The task is to find the share of S replaced by Se at which Sb2S3 (single layer) has a mean nearest-neighbour distance of 2.55 Å, within 0.01 Å, using PBE+D3 calculations in CP2K 2026.2. The calculations can only be run at a fixed set of settings: 0, 16.7, 50, 83.3 and 100 %.

At 83.3 %, the starting point, the result is 2.64 Å. That is too high, and one run does not show which way to go, so a second run is made at 16.7 %. It gives 2.55 Å. Close enough: the search is complete.